Target: a mean nearest-neighbour distance of 2.0835 Å for BaTi3O6 (P4/mmm), within 0.0020 Å. Setting varied: pressure. Method: PET-OMat-S in UPET. Only the settings 0, 3, 6 and 12 GPa can be used here, so any value in between has to be judged from these runs.

Run 1 is at 0 GPa and yields 2.0951 Å.

The current value is too high, and pressure usually brings the atoms closer together. This points to 6 GPa as the next setting. The run gives 2.0749 Å.

From a linear estimate through the last two points, the target should be reached at roughly 3.4 GPa. Running at the nearest setting, 3 GPa, gives 2.0847 Å.

That result is close enough to the target, and the search ends.

The following table gives each run in turn, in the same order as they were made.

```
pressure (GPa),mean nearest-neighbour distance (Å)
0,2.0951
6,2.0749
3,2.0847
```